I want to know at which biaxial strain in the (110) plane the mean nearest-neighbour distance of CsO2 (I4/mmm) reaches 1.8750 Å, within 0.0020 Å. I answer this with PBEsol calculations in SIESTA 5.4.2. The available runs cover 0, +1, +2 and +3 % and nothing in between.

The first run, at 0 %, gives 1.8626 Å. With the value too low, I used what is known from physics: stretching a crystal usually moves its atoms apart. That pointed me to +2 %, and the run gave 1.8877 Å. From a straight line through the last two runs I expect the target near +1.0 %, so I go to +1 %, the closest available. The result is 1.8752 Å. That is within the tolerance, so I ended the search here after three runs.

For reference, here are all the runs from this entry, in the order they were made.

\begin{tabular}{lr}
\hline
strain (\%) & mean nearest-neighbour distance (Å) \\
\hline
0 & 1.8626 \\
2 & 1.8877 \\
1 & 1.8752 \\
\hline
\end{tabular}